I want to find, among 13 films with (100) faces, one with an electron affinity of 0.8 eV, within 0.2 eV. I compute the candidates one after another with AM05 in SIESTA 5.4.2.

From earlier calculations I already have the mean nearest-neighbour distance for every candidate:

\begin{tabular}{lrrr}
\hline
candidate & crystal structure & film & mean nearest-neighbour distance (Å) \\
\hline
SrZnNF(100) & P4/nmm & 5.5 Å & 2.17 \\
Cs5Sr2Sb3(100) & I4/mmm & 11.7 Å & 3.58 \\
BaIF(100) & P4/nmm & 11.5 Å & 2.90 \\
AlGa3O6(100) & – & 12 Å, Al at the surface & 1.87 \\
ZrHfO4(100) & P2\_1 & 10.1 Å & 2.05 \\
Si3Sn2C(100) & Imm2 & 11.2 Å & 2.16 \\
Zn5TeSe2S2(100) & I-4m2 & 4.0 Å & 2.36 \\
GaIn4As4P(100) & I-4m2 & 4.2 Å & 2.54 \\
Ga2O3(100) & – & 12 Å, Ga at the surface & 1.88 \\
TiSnO4(100) & I-4m2 & 7.8 Å & 1.93 \\
Ga3InO6(100) & – & 12 Å, In at the surface & 1.90 \\
NbCuO3(100) & C2/m & 5.1 Å & 1.84 \\
Cd2SeS(100) & Pmn2\_1 & 4.3 Å & 2.50 \\
\hline
\end{tabular}

For films with (100) faces, earlier results show the mean nearest-neighbour distance and the electron affinity mostly moving in opposite directions: a larger mean nearest-neighbour distance, a smaller electron affinity. I choose the candidates with this in mind.

The first candidate is Cd2SeS(100), which gives 3.5 eV.

The value is above the target. I move to Cs5Sr2Sb3(100), whose mean nearest-neighbour distance is larger (3.58 Å), and obtain 0.9 eV.

That matches the target of 0.8 eV within the tolerance, and I stop after two runs.